Which of 12 crystals of space group Pmm2 has a volume per atom of 13.31 Å³, within 0.60 Å³? We calculate the volume per atom with r2SCAN in the unnamed plane-wave code, one candidate at a time. The table below lists the mean atomic mass of each candidate, which is already known:

```
candidate   mean atomic mass (u)
Zn3CdO4                     46.6
NaLiSb2Se4                  73.7
SrHgPBr                     99.8
CdAg5Pb2                   133.3
Ta2O5                       63.1
ZnHgSeS                     94.3
GaIn3As4                    89.2
AlGaSbP                     62.4
Zn3Ag3Ge2                   83.1
AlCuAg2                     76.6
BeCdTeSe                    82.0
TiWSiC                      68.0
```

The choice follows a trend from earlier results for crystals of space group Pmm2: those with a higher mean atomic mass mostly have a larger volume per atom.

The first candidate, SrHgPBr, gives 30.88 Å³. The result lies above the target. We therefore turn to Zn3CdO4, whose mean atomic mass of 46.6 u is lower, and obtain 12.77 Å³. The search ends with Zn3CdO4, whose value of 12.77 Å³ meets the target. In total it needs two runs.